## Finding the biaxial strain in the (001) plane at which Sc2AlN3 (Immm) has the desired band gap

This search concerns Sc2AlN3 (Immm): which biaxial strain in the (001) plane brings its band gap to 0.599 eV, within 0.005 eV? Each run is a calculation with optB88-vdW in VASP. Structural relaxation had been carried out earlier with r2SCAN, not with the method of these calculations. Only the settings -0.5, 0, +0.5 and +1 % are available for runs.

The search begins at 0 %, with a result of 0.534 eV. Too low. With one run only, the direction is unclear, and a second run at +0.5 % is made. It yields 0.569 eV. A straight line through the last two runs reaches the target at about +0.93 %. The nearest setting available is +1 %, which gives 0.598 eV. The result lies within the tolerance of the target value, so the search is complete after three runs.